Finding the biaxial strain in the (001) plane that gives CsRbCl2 (P4/mmm) a target minimum direct gap

We look for the biaxial strain in the (001) plane that brings the minimum direct gap of CsRbCl2 (P4/mmm) to 5.45 eV, allowing a deviation of 0.01 eV. Each run uses r2SCAN in Quantum ESPRESSO. All crystal structures had first been relaxed with PBE, and the calculations start from these. Calculations can only be carried out at the following settings: -1, 0, +1 and +2 %.

The first run, at 0 %, gives 5.55 eV.

The first result exceeds the target. A second point is needed to see the direction, so we calculate at +1 % and get 5.45 eV.

This meets the target of 5.45 eV within the tolerance, and the search ends.